**Searching among crystals that contain oxygen for a target refractive index**

To find which of 11 crystals that contain oxygen reaches a refractive index of 1.850 within 0.020, the candidates are calculated one by one with r2SCAN in the unnamed code.

Values of the band gap, known from earlier calculations, are collected below for all candidates.

| candidate | structure | band gap (eV) |
|---|---|---|
| CaMgSn2O6 | R3 | 3.472 |
| LiCoO2 | R-3m | 1.906 |
| CaTiO3 | cubic perovskite | 2.319 |
| HfTiO4 | Pmc2_1 | 3.180 |
| SiPb2O4 | I4/mmm | 1.658 |
| Ba2SnO4 | I4/mmm | 3.451 |
| YHO2 | Pmn2_1 | 5.426 |
| SrAs2O6 | P-31m | 4.401 |
| WTeO6 | R-3 | 2.424 |
| La2ZnSiO6 | R-3 | 4.640 |
| Ga2O3 | R-3c | 3.551 |

As earlier results for crystals that contain oxygen show, those with a larger band gap tend to have a lower refractive index, which serves as a guide in choosing candidates. The first candidate is La2ZnSiO6, with a refractive index of 2.131. With the value too high, YHO2 follows, having a larger band gap of 5.426 eV. It gives 1.841. This crystal is therefore the one that was sought.